We want the pressure that brings the volume per atom of MnFe2Ni9 (Cmmm) to 10.420 Å³. A deviation of up to 0.020 Å³ is accepted. The runs use PBEsol, in VASP 6.6.1. Bear in mind that the runs are limited to 0, 3, 6 and 9 GPa.

To begin, we take 0 GPa. This yields 10.690 Å³. The current value is too high. It is known that pressure lowers the volume per atom. This points towards 3 GPa, which gives 10.548 Å³. A linear estimate from the last two points puts the target near 5.7 GPa. We run at 6 GPa, the closest setting on offer, and get 10.415 Å³. This is within the tolerance, so the search ends.

The following table gathers the runs just described. The order is that in which they were made.

<table>
<tr><th>pressure (GPa)</th><th>volume per atom (Å³)</th></tr>
<tr><td>0</td><td>10.690</td></tr>
<tr><td>3</td><td>10.548</td></tr>
<tr><td>6</td><td>10.415</td></tr>
</table>